Calculations with MACE-MPA-0 in MACE determine which strain along [100] under uniaxial stress brings the transverse strain of MgZnCdO3 (Imm2) to −0.875 %, within 0.100 %. The available settings are restricted to -3, -1.5, +1.5 and +3 %.

Starting point: +1.5 %, with a result of −0.538 %.

So far the result is too high. It is known that a crystal that is stretched in one direction usually shrinks across it. The next setting is therefore +3 %, and it yields −1.109 %.

Final state of the search: no setting within the tolerance. The results for the neighbouring settings +1.5 % and +3 % enclose −0.875 %. Of the two, +3 % comes closest, at −1.109 %. The straight-line estimate for reaching the target is about +2.4 %.